This workflow searches 13 crystals that contain selenium for one whose minimum direct gap equals 2.19 eV to within 0.06 eV, calculating candidates one after another with LDA in CP2K 2026.2. The following table gives the formation energy of the candidates, taken from calculations made earlier.

```
candidate,structure,formation energy (eV/atom)
Sc2AlGaSe6,R3,-1.180
Mg2Zn3Se5,R3m,-0.861
Zn4CdSe5,I-4m2,-0.646
MgPbSe2,R-3m,-0.831
Mg3Cd2Se2S3,R3m,-1.032
Zn6SeS5,P3m1,-0.893
Zn4Te3Se,P4mm,-0.330
Cd4TeSe3,Pmm2,-0.481
AsPTe2Se,R3m,-0.002
Rb4TiSe4,P-43m,-1.192
MgZnSe2,P3m1,-0.900
Zn2TeSe,P3m1,-0.519
ZnAlGaSe4,I-4,-0.731
```

For crystals that contain selenium, a higher formation energy has mostly been found together with a smaller minimum direct gap in earlier results. The search uses this to decide which candidate to calculate next. Starting the search, MgZnSe2 is calculated first and gives 1.46 eV. With the last result too low, Rb4TiSe4 is chosen next for its lower formation energy of -1.192 eV/atom. Its calculation gives 2.20 eV. With this value the crystal meets the requirement, and no further candidates need to be calculated.